### Which of the crystals of space group C2/m has the wanted volume per atom?

The task is to pick from 10 crystals of space group C2/m the one whose volume per atom comes within 0.60 Å³ of 9.73 Å³. Calculations with SevenNet-0+D3(BJ) in SevenNet are run for one candidate at a time. Each candidate is listed below together with its mean atomic mass, which is known beforehand.

| candidate | mean atomic mass (u) |
|---|---|
| TiSi3O8 | 21.7 |
| Zn2GeSnO6 | 41.8 |
| Sr2CaTeO6 | 43.9 |
| GaSe | 74.3 |
| MoSeS | 69.0 |
| WMoS4 | 68.0 |
| La2ScAlO6 | 44.6 |
| ScAlIn2O6 | 39.8 |
| InSe | 96.9 |
| ZrSiGe2O8 | 32.7 |

Earlier results for crystals of space group C2/m show that those with a higher mean atomic mass mostly have a larger volume per atom, and we use this to guide the choice among the candidates.

1. First we calculate WMoS4 and obtain a volume per atom of 17.20 Å³.
2. This is too high, so we turn to a crystal with a lower mean atomic mass: ScAlIn2O6, whose mean atomic mass is 39.8 u. It gives 11.20 Å³.
3. The straight line through the two latest results meets the target at a mean atomic mass of about 32.9 u. Among the remaining crystals ZrSiGe2O8, with 32.7 u, is closest, and its result is 9.91 Å³.

This crystal is therefore the one we were looking for.